Among 14 films that contain cadmium, I looked for one with an ionisation energy of 3.7 eV (within 0.1 eV), calculating candidates one by one with PBEsol in the unnamed plane-wave code.

Listed here is the mean nearest-neighbour distance of each candidate, as obtained in earlier calculations.

```
candidate           crystal structure   film  mean nearest-neighbour distance (Å)
MgCdHg3S5(100)                   Imm2  4.1 Å                               2.4334
Cd4TeS3(11-20)                   R-3m  3.9 Å                               2.5069
CdSiP2(110)                     I-42d  6.0 Å                               2.2800
Mg2ZnCd2S5(100)                  Imm2  6.0 Å                               2.3879
SrZnCdAs2(11-20)                 P3m1  6.5 Å                               2.6265
Cd3SeS2(100)                     Imm2  6.3 Å                               2.4902
MgZn2Cd2Te5(11-20)                R3m  4.5 Å                               2.6308
Zn2CdSe2S(11-20)                 P3m1  4.0 Å                               2.3414
Cd5TeSeS3(11-20)                  R3m  8.5 Å                               2.5242
ZnCd2Te3(100)                    Imm2  4.5 Å                               2.6267
CdGeN2(010)                    Pna2_1  3.4 Å                               1.8611
K2ZnCdBi2(11-20)                P-6m2  7.2 Å                               2.9525
Be4CdSe2S3(11-20)                 R3m  7.2 Å                               2.1087
CdPb3Te4(11-20)                  R-3m  4.5 Å                               2.9388
```

The choice of the next candidate is guided by earlier results for films that contain cadmium, in which a larger mean nearest-neighbour distance mostly coincided with a lower ionisation energy. The first candidate is CdGeN2(010), with a calculated ionisation energy of 5.7 eV. That is too high, so the next candidate should have a larger mean nearest-neighbour distance: MgZn2Cd2Te5(11-20), at 2.6308 Å. It gave 5.5 eV. The value is too high. Moving to a larger mean nearest-neighbour distance, the next candidate was K2ZnCdBi2(11-20), with 2.9525 Å, and it gave 3.8 eV. That matches the target of 3.7 eV, so this crystal is the one looked for.